Finding the biaxial strain in the (100) plane at which SrSnO3 (Imma) reaches a target in-plane stress

At which biaxial strain in the (100) plane does the in-plane stress of SrSnO3 (Imma) come to −6.60 GPa, within 0.60 GPa? This was determined from SevenNet-l3i5 calculations in SevenNet 0.13.0. Only the settings -2, -1, +1 and +2 % are accessible in the present set of runs.

Our initial setting of +2 % gives 5.51 GPa. At this stage the result was too high. It is known that more stretching needs more tensile stress, so +1 % was chosen next, giving 2.86 GPa. The linear estimate from the last two runs is about −2.6 %. Choosing the nearest setting, −2 %, gives −6.46 GPa. The result agrees with the target of −6.60 GPa within the tolerance, so the search stopped here.

A full record of the runs, kept in the order of execution, is given in the table below.

```
strain (%)	in-plane stress (GPa)
2	5.51
1	2.86
-2	-6.46
```